Picking one of the crystals that contain aluminium by its band gap

In this example we search among 13 crystals that contain aluminium. The goal is a band gap of 1.63 eV, within 0.10 eV. We run TPSS calculations in VASP 6.6.1, one candidate after another. Before these calculations, the structures were relaxed. The method used for that step was PBEsol. Before starting, look at the mean atomic mass. The table gives it for all candidates.

```
candidate     structure  mean atomic mass (u)
Al4CoCu2Ir         P4mm                  60.8
Ta3AlC2        P6_3/mmc                  99.0
Al3GaO6              R3                  24.7
CsRbAl2BrCl5       Imm2                  52.9
AlGa2In2As5          P1                  77.1
Al3GaIn2N6           Cm                  38.7
Al2CdCu           P-3m1                  57.5
Al2GaSbAs2         Imm2                  65.9
GaAlP2             P3m1                  39.7
AlInO3              R3c                  38.0
InAlN2           Pmc2_1                  42.5
ZnAl3Ni4         P4/mmm                  47.6
Sc2AlBN4           P3m1                  23.0
```

The mean atomic mass is a good guide here. For crystals that contain aluminium, earlier results show that a higher mean atomic mass mostly means a smaller band gap. We choose candidates with this in mind.

The first candidate is ZnAl3Ni4. Its band gap comes out as 0.00 eV. This result is too low. So we pick a crystal with a lower mean atomic mass. We choose Sc2AlBN4, whose mean atomic mass is 23.0 u. It gives 2.67 eV. By a straight line through the last two points, the target lies near 32.6 u in mean atomic mass. AlInO3 (38.0 u) is nearest and gives 2.58 eV. This result is too high. So we pick a crystal with a higher mean atomic mass. We choose InAlN2, whose mean atomic mass is 42.5 u. It gives 1.32 eV. This falls short of the target. Next we look for a lower mean atomic mass. We take Al3GaIn2N6, whose mean atomic mass is 38.7 u. It yields 1.65 eV. That is a match. The crystal meets the target of 1.63 eV, and the search ends after five runs.